## Search over biaxial strain in the (110) plane for a target volume per atom in BN (zinc blende)

The following runs, performed with PET-OMat-S in UPET 0.3.1, seek the biaxial strain in the (110) plane that brings the volume per atom of BN (zinc blende) to 5.94 Å³, with a tolerance of 0.02 Å³. Calculations are available only at the following settings: 0, +1, +2 and +3 %.

Starting at +2 %, the value obtained is 6.16 Å³. So far the result is too high. It is known that stretching a crystal usually gives it more volume. The search therefore moves to 0 %, which yields 5.94 Å³. The target is thus met at 0 %, with a value of 5.94 Å³. The search took two runs.